For AlCoAg (I4mm), we look for the thickness of a film with (110) faces at which the density of states near the Fermi level equals 0.68 states/eV per atom to within 0.01 states/eV per atom. Each run uses PBE in SIESTA. All crystals entered the calculations in structures previously relaxed with PBEsol. We can run the calculation at 6.1, 8.2, 10.2 and 12.2 Å, but not at any other setting.

We start at 6.1 Å and obtain 0.95 states/eV per atom.

Run one was made at the edge of the available settings. Its value was too high, which leaves settings on one side only. Setting 10.2 Å comes next and gives 0.75 states/eV per atom.

Going further in the same direction, the run at 12.2 Å gives 0.68 states/eV per atom.

This is within the tolerance, so the search stops here.